## Finding a target maximum zone-centre phonon frequency without LO shift for Al4SbAs2P (Pm) by varying the biaxial strain in the (001) plane

Here we search for the biaxial strain in the (001) plane that gives Al4SbAs2P (Pm) a maximum zone-centre phonon frequency without LO shift of 398.50 cm⁻¹, with a tolerance of 0.70 cm⁻¹, by running PET-OMat-S calculations in UPET. Runs are available at -3, -2, -1 and 0 % and at no other settings.

A first calculation at 0 % yields 391.41 cm⁻¹. The value from the first run, made at the end of the range, is too low. The remaining settings all lie on one side, so −2 % comes next. It yields 398.12 cm⁻¹. This is within the tolerance of the target, so the search ends here after two runs.